The task: among 11 crystals of space group P3m1, find one with a minimum optical phonon frequency of 96 cm⁻¹, give or take 3 cm⁻¹. Each candidate is calculated separately with PET-OMat-S, using UPET. For each candidate, the bulk modulus is known from earlier calculations and is shown in the table.

\begin{tabular}{lr}
\hline
candidate & bulk modulus (GPa) \\
\hline
VMoSi2C4 & 202.33 \\
AlCoCu2 & 134.98 \\
Cd4TeSeS2 & 44.87 \\
GaInN2 & 136.71 \\
MoSi3C4 & 204.87 \\
In2BSb2As & 48.24 \\
CdCu2HgS4 & 61.50 \\
Zr2Ta3CrN6 & 256.21 \\
Co2NiMo2Si4 & 176.26 \\
AlCo5Ag6 & 115.39 \\
CoAgAu4Sn6 & 69.01 \\
\hline
\end{tabular}

Among crystals of space group P3m1, a higher bulk modulus has mostly gone with a higher minimum optical phonon frequency in earlier results, which tells us where to look.

We start with VMoSi2C4, which gives 101 cm⁻¹. Too high a result points to a lower bulk modulus, and GaInN2, at 136.71 GPa, is calculated next, yielding 111 cm⁻¹. This time the rule of thumb failed: GaInN2 took us further from the target. The bulk modulus alone does not decide the outcome. Since the result exceeds the target, the next candidate has a lower bulk modulus. This is AlCo5Ag6 (115.39 GPa), which gives 20 cm⁻¹. From the last two results, a straight line points to a bulk modulus of about 133.20 GPa. Among those left, AlCoCu2 is closest with 134.98 GPa. The calculation gives 96 cm⁻¹. This crystal fits the target, and the search is done.